**Search over thickness of a film with (11-20) faces for a chosen ionisation energy of ZnCdTe2 (P3m1)**

The ionisation energy of ZnCdTe2 (P3m1) depends on the thickness of a film with (11-20) faces, and PBE runs in VASP 6.6.1 are used to find where it reaches 5.424 eV, within 0.010 eV. The set of permitted settings is limited to 4.5, 6.8, 9 and 11.3 Å.

The search starts at 6.8 Å, where the result is 5.503 eV. The value is above the target, and the direction is not yet known. A second run is made at 4.5 Å, giving 5.618 eV. The result moved away from the target, so the search turns to 11.3 Å, on the other side. It gives 5.320 eV. The results at 6.8 Å and 11.3 Å lie on either side of the target. A run at 9 Å, in between, gives 5.425 eV. This is within the tolerance of the target, and the search ends after four runs.